# Finding the pressure that gives HfO2 (P4_2/nmc) a chosen density

The density of HfO2 (P4_2/nmc) should come to 10.6 g/cm³, within 0.1 g/cm³. The question is which pressure achieves this. Runs with PBE in Quantum ESPRESSO 7.5 are used to find out. The search is limited to 0, 5, 10, 15 and 20 GPa. Runs cannot be made at any other setting.

First run: at 10 GPa, the value is 10.8 g/cm³. So far the result is too high. Since pressure raises the density, the search moves to 0 GPa. That run gives 10.3 g/cm³. A straight line through the last two runs reaches the target at about 6.0 GPa. The nearest available setting is 5 GPa. It gives 10.6 g/cm³. This is within the tolerance. The search ends.